### Tuning the minimum direct gap of Sc2GaInO6 (R3) by biaxial strain in the (0001) plane

Target: a minimum direct gap of 3.227 eV for Sc2GaInO6 (R3), within 0.008 eV. Setting varied: biaxial strain in the (0001) plane. Method: LDA in CP2K 2026.2. Keep in mind that the calculations are available at 0, +0.5, +1 and +1.5 % and at no other settings.

Run 1 is at 0 % and yields 3.316 eV. Starting from an extreme setting, the first result was too high. Settings on that side are exhausted by definition, so we move inward to +0.5 %. The result there is 3.284 eV.

Fitting a straight line to the last two runs gives about +1.39 %. The nearest available setting, +1.5 %, yields 3.210 eV. With the target bracketed by +0.5 % and +1.5 %, we choose +1 % in between. This gives 3.249 eV. Between the neighbouring settings +1 % and +1.5 % the result passes through the target of 3.227 eV, but neither setting lands inside the tolerance. The best available is +1.5 %, giving 3.210 eV. A straight-line estimate places the crossing near +1.28 %.